Calculations with r2SCAN+rVV10 in the unnamed plane-wave code, made for one candidate at a time, are used to identify which of 8 sheets that contain sulfur has an effective hole mass of 0.439 mₑ, within 0.080 mₑ.

For each candidate, the band gap is known from earlier calculations and is given here.

```
candidate,form,band gap (eV)
SnS2,4 layers,1.853
ScGe2SbS5,single layer,0.928
WS2,2 layers,1.511
Pt2Sn3S10,2 layers,1.736
In6Se5S,2 layers,1.529
Th2SeS5,2 layers,1.852
PtSn2Se3S3,2 layers,1.194
W4S3O5,2 layers,0.981
```

For sheets that contain sulfur, earlier results indicate that the effective hole mass is mostly larger where the band gap is larger. This trend guides the choice.

1. Calculation begins with W4S3O5, which gives 0.816 mₑ.
2. This is too high, so a crystal with a smaller band gap comes next: ScGe2SbS5, whose band gap is 0.928 eV. It gives 0.473 mₑ.

In total two runs were needed to find the crystal that was looked for.